This search varies the biaxial strain in its plane for Sb2Te2S (single layer) until its film height comes within 0.008 Å of 7.146 Å. Each run uses PBEsol in GPAW. Runs are possible only at -0.75, 0, +0.75 and +1.5 %.

The first try uses 0 % and yields 7.092 Å. That is too low. One run does not show which way to go, so a second run follows at +0.75 %. It gives 7.037 Å. By a straight line through the two latest runs, the target falls at about -0.74 %. The closest setting, -0.75 %, yields 7.148 Å. That is within the tolerance. The search ends after three runs.